### Candidates among crystals of space group C2/m that contain oxygen for a chosen band gap

The search covers 10 crystals of space group C2/m that contain oxygen, and ends when a candidate with a band gap of 3.59 eV, within 0.20 eV, is found. Each SCAN calculation is done in VASP 6.6.1. Structural relaxation was carried out separately, with PBEsol, before these values were calculated. Each candidate's mean atomic mass is available beforehand and is given in the table.

```json
[
  {"candidate": "Si3SnO8", "mean atomic mass (u)": 28},
  {"candidate": "NbMo3O8", "mean atomic mass (u)": 42},
  {"candidate": "ScAlO3", "mean atomic mass (u)": 24},
  {"candidate": "Si3CO8", "mean atomic mass (u)": 19},
  {"candidate": "ScGaO3", "mean atomic mass (u)": 33},
  {"candidate": "NbV3O8", "mean atomic mass (u)": 31},
  {"candidate": "ScInO3", "mean atomic mass (u)": 42},
  {"candidate": "ScAlBi2O6", "mean atomic mass (u)": 59},
  {"candidate": "Ga2InCu3O6", "mean atomic mass (u)": 45},
  {"candidate": "Mg3ZnO4", "mean atomic mass (u)": 25}
]
```

Earlier results for crystals of space group C2/m that contain oxygen show that those with a higher mean atomic mass mostly have a smaller band gap, which guides the choice of candidate.

The search starts with NbV3O8, which gives 0.00 eV. Too low, so Si3CO8 is chosen next for its lower mean atomic mass of 19 u. Its result is 3.60 eV. That matches the target of 3.59 eV, and the search stops after two runs.